Which of 11 crystals that contain silver has a volume per atom of 9.89 Å³, within 0.20 Å³? We calculate the volume per atom with PBE+U in VASP, one candidate at a time. Each candidate's mean atomic mass is known in advance and appears in the table.

| candidate | mean atomic mass (u) |
|---|---|
| VTlAg2O4 (Pmn2_1) | 66.88 |
| Hf2MnAg2F14 (C2/m) | 47.03 |
| Li3Mn2AgO6 (C2/m) | 27.88 |
| CrNiAgF6 (C2/c) | 36.95 |
| V2Ag6O7 (P2/c) | 57.41 |
| VAg5HgO6 (P-31c) | 68.22 |
| Fe2Ag2Si2O7 (Ama2) | 38.12 |
| Mn3AgO6 (Cc) | 36.87 |
| Mn3FeAg2O8 (Pmc2_1) | 40.31 |
| Mn2TlAgO4 (P6_3/mmc) | 60.77 |
| VAlAg2O4 (Imma) | 44.71 |

Among crystals that contain silver, earlier results show that the volume per atom is mostly larger when the mean atomic mass is higher. This guides our choice of candidate.

1. The first candidate is V2Ag6O7, and its volume per atom comes out as 15.83 Å³.
2. Too high. The next candidate should have a lower mean atomic mass, so we take Li3Mn2AgO6, at 27.88 u, and get 9.78 Å³.

This is within the tolerance of the target, so this crystal is the one we were looking for.